## Setting the density of Zn2CdHgS4 (P3m1) by biaxial strain in the (0001) plane

At what biaxial strain in the (0001) plane does the density of Zn2CdHgS4 (P3m1) come to 5.227 g/cm³, to within 0.010 g/cm³? I looked for it with r2SCAN, run in VASP 6.6.1. The settings available to me are 0, +1, +2 and +3 %, and nothing in between.

Starting at 0 %, I got 5.267 g/cm³.

Right now the value is too high. Since stretching a crystal usually lowers its density, I moved to +2 %. The value there is 5.135 g/cm³.

From the last two runs, a linear estimate gives about +0.6 %. The closest available choice is +1 %. The result there is 5.199 g/cm³.

The target of 5.227 g/cm³ lies between the results for 0 % and +1 %. These two are neighbouring settings. Neither result is within the tolerance. The closer one is +1 %, with 5.199 g/cm³. A straight line between the two results would reach the target at about +0.6 %.